## A wanted minimum direct gap for Ga4SeS3 (P3m1) by adjusting the pressure

At which pressure does the minimum direct gap of Ga4SeS3 (P3m1) reach 1.358 eV, within 0.007 eV? Runs with PBE+D3(BJ) in GPAW answer this. The choice is limited to 0, 1, 2 and 4 GPa, since calculations are possible at these settings and at no others.

The first run, at 0 GPa, gives 1.335 eV. The opening run, at the extreme setting, gave a value below the target. That leaves settings on a single side, and 2 GPa came next, with a result of 1.379 eV. A linear estimate puts the target at roughly 1.0 GPa, so the next run is at 1 GPa, the closest setting. It gives 1.344 eV. No available setting meets the tolerance. The target of 1.358 eV falls between the results of the adjacent settings 1 GPa and 2 GPa, with 1 GPa the closer at 1.344 eV. By linear interpolation the target would be reached at about 1.4 GPa.